We looked for the share of Ge replaced by Sb that brings the distance to the site's neighbours of Ge (Ia-3) to 2.71 Å, with a tolerance of 0.01 Å, using PET-OMat-S in UPET 0.3.1. The calculations could be done at 0, 3.12, 6.25 and 12.5 % only.

The run at 6.25 % comes out at 2.73 Å. This is higher than we want, and we need a second point to see which way to go. At 0 % we get 2.52 Å. The target falls between what we got at 0 % and at 6.25 %. We therefore ran 3.12 %, between the two, and got 2.71 Å. This meets the target of 2.71 Å within the tolerance, which ends the search.